Using Quantum ESPRESSO with PBEsol, we search for the biaxial strain in the (001) plane at which the density of Mg2GeO4 (I-42d) equals 3.61 g/cm³, allowing 0.01 g/cm³. Runs can be performed at -3, -1.5, 0, +1.5 and +3 %, but not at any intermediate setting.

A first run at -1.5 % gives 3.69 g/cm³.

Because stretching a crystal usually lowers its density, a value that is too high points toward +1.5 %. That run gives 3.57 g/cm³.

Drawing a straight line through the latest two points puts the target near +0.5 %. At 0 %, the closest setting, the result is 3.63 g/cm³.

Between the neighbouring settings 0 % and +1.5 % the result passes through 3.61 g/cm³, yet neither run falls within the tolerance. Of the two, 0 % is closer, giving 3.63 g/cm³. Interpolating linearly, we expect the target at roughly +0.5 %.